Which of 8 crystals of space group Cm that contain germanium has a longitudinal speed of sound of 6.3 km/s, within 0.1 km/s? We compute the longitudinal speed of sound one candidate at a time with MACE-MPA-0 in MACE. Below are the volumes per atom of the candidates, as found in earlier calculations.

| candidate | volume per atom (Å³) |
|---|---|
| VW2Si5Ge | 13.529 |
| Si6GeSn2C3 | 17.307 |
| Si4Ge3Sn2C | 21.281 |
| VW2SiGe5 | 14.871 |
| NbW2Si5Ge | 14.090 |
| WSiGe | 14.391 |
| GeSnPb3 | 37.022 |
| TaW2Si5Ge | 14.061 |

Earlier results show that, for crystals of space group Cm that contain germanium, the longitudinal speed of sound is mostly lower when the volume per atom is larger. This guides which candidate comes next.

1. First up is Si6GeSn2C3: 5.8 km/s.
2. Since the value is too low, we pick VW2SiGe5 with its smaller volume per atom (14.871 Å³) and obtain 5.7 km/s.
3. Contrary to the rule of thumb, VW2SiGe5 moved the result away from the target. The volume per atom alone does not decide, and the search continues. Since the value is too low, we pick VW2Si5Ge with its smaller volume per atom (13.529 Å³) and obtain 7.2 km/s.
4. Since the value is too high, we pick WSiGe with its larger volume per atom (14.391 Å³) and obtain 6.4 km/s.

The result is within tolerance, so this is the crystal sought, and the search ends after four runs.